## Finding the pressure that gives HfWO5 (Pmn2_1) a target lattice parameter a

This search looks for the pressure at which HfWO5 (Pmn2_1) reaches a lattice parameter a of 3.75 Å, within 0.01 Å. I ran the calculations with r2SCAN in VASP. Only the settings 0, 4, 8 and 16 GPa are open to me for calculations.

At 0 GPa, the first result was 3.84 Å.

The last value was too high. Because pressure usually shortens the lattice parameters, I chose 4 GPa for the next run, and it gave 3.81 Å.

The value moved the right way, but not enough. The next run, at 8 GPa, gave 3.79 Å.

From a straight line through the last two runs I expected the target near 16.0 GPa. The run at 16 GPa, the nearest setting, gave 3.75 Å.

The result lies within the tolerance of the target, so no further runs are needed.